Search over share of Zn replaced by Mg for Zn3CdSeS3 (R3m): the formation energy should come to -1.0140 eV/atom within 0.0200 eV/atom. Calculations: PBEsol, VASP 6.6.1. Runs are limited to 0, 33.3, 66.7 and 100 %.

At 100 % the calculation gives -1.1686 eV/atom.

The first run used a setting at one end of the available range, and its value came out too low. Only settings on one side remain, so the next run uses 66.7 %. It gives -1.0115 eV/atom.

This meets the target within the tolerance, and no further runs are needed.

An interpolation between runs gives about 67.2 % for exactly -1.0140 eV/atom.